**Finding a target effective hole mass among crystals that contain nitrogen**

Target: effective hole mass equal to 1.592 mₑ within 0.050 mₑ, among 11 crystals that contain nitrogen. Method GLLB-SC, code GPAW 26.7.0, one candidate per run. Before these calculations, all crystal structures were relaxed with r2SCAN. Earlier calculations give the following minimum direct gaps for the candidates:

```
candidate,structure,minimum direct gap (eV)
Si3Ge3N8,P31c,5.61
HfSi4GeN8,Pm,5.02
SrCa2N2,P-3m1,3.97
SrGe6N8,Imm2,5.19
CaGeN2,R-3m,3.04
Ga5InN6,Cm,2.26
Ta3N5,Imm2,2.81
AlInB2N4,Pm,2.09
YScInN3,I4mm,2.27
Sc2Al3BN6,Cm,5.08
Sc2GaN3,I4/mmm,2.01
```

The choice is guided by earlier results for crystals that contain nitrogen, where a larger minimum direct gap mostly came with a larger effective hole mass.

The calculated effective hole mass of HfSi4GeN8, the first candidate, is 1.518 mₑ.

Below target, so the next candidate has a larger minimum direct gap: SrGe6N8 at 5.19 eV. It gives 1.503 mₑ.

Contrary to the rule of thumb, SrGe6N8 lands further from the target, so more than minimum direct gap matters. Since the value is too low, a larger minimum direct gap is needed. Si3Ge3N8, with 5.61 eV, gives 1.617 mₑ.

That is close enough to 1.592 mₑ to be within the tolerance, so this crystal is the one sought.